Calculations with PBEsol in VASP are used to answer one question: at which strain along [100] under uniaxial stress does Co5NiIr2 (C2/m) reach a uniaxial stress of -6.3 GPa, within 0.6 GPa? The available settings are limited to -1.6, -0.8, +0.8 and +1.6 %. Other settings cannot be computed.

The search begins at -0.8 %, and this run gives -3.1 GPa. Here the result is too high. Since more stretching needs more tensile stress, we can tell where to look rather than guess. The next run uses -1.6 %, and it yields -6.3 GPa. This is within the tolerance of the target, so the search ends after two runs.